Lattice parameter c of Y3AlGaIn3N8 (Cm) against share of Y replaced by Sc, aiming for a target value

The question is at what share of Y replaced by Sc the lattice parameter c of Y3AlGaIn3N8 (Cm) reaches 5.68 Å, to within 0.01 Å. It is answered by calculations with PET-OMAD-S in UPET 0.3.1. We can run at 0, 33.3, 66.7 and 100 % and at no other settings.

Starting at 100 %, the result is 5.46 Å. As the opening run used the end-most setting and the result was too low, the search can only go one way from here. 66.7 % gave 5.54 Å.

Drawing a straight line through the last two points puts the target near 8 %. We run the nearest available setting, 0 %, and get 5.68 Å. That is near enough to 5.68 Å. Search finished after three runs.